## Screening crystals of two elements for a target minimum optical phonon frequency

Which of these 13 crystals of two elements comes to a minimum optical phonon frequency of 134.1 cm⁻¹ within 5.0 cm⁻¹? Candidates are taken one at a time, with PET-OMAD-S calculations in UPET.

From earlier work, the volume per atom of each candidate is as follows.

| candidate | structure | volume per atom (Å³) |
|---|---|---|
| Al2Ga | I4/mmm | 16.5 |
| Nb2Mo | CdI2 type | 16.7 |
| Ni3O2 | R-3m | 10.9 |
| TiAu4 | I4/m | 16.5 |
| Ga2S3 | Cc | 21.3 |
| CuIr | Pmmn | 13.0 |
| GaP | Pa-3 | 18.4 |
| NiCu | P4/mmm | 10.8 |
| NiSe | P4_2/mmc | 17.9 |
| IrRu | P4/mmm | 13.7 |
| Mg5Cd | C2/m | 21.6 |
| MgH2 | rutile | 10.0 |
| Sr2Si | Pnma | 31.9 |

For crystals of two elements, earlier data show a lower minimum optical phonon frequency mostly accompanying a larger volume per atom. That trend informs which candidate comes next. First up is GaP, which gives 84.9 cm⁻¹. Too low. Moving to a smaller volume per atom, we try IrRu (13.7 Å³), which gives 163.4 cm⁻¹. Above target, hence a candidate with a larger volume per atom: Nb2Mo, with 16.7 Å³, giving 148.6 cm⁻¹. Too high. Moving to a larger volume per atom, we try NiSe (17.9 Å³), which gives 132.7 cm⁻¹. That is the one. Four runs in all.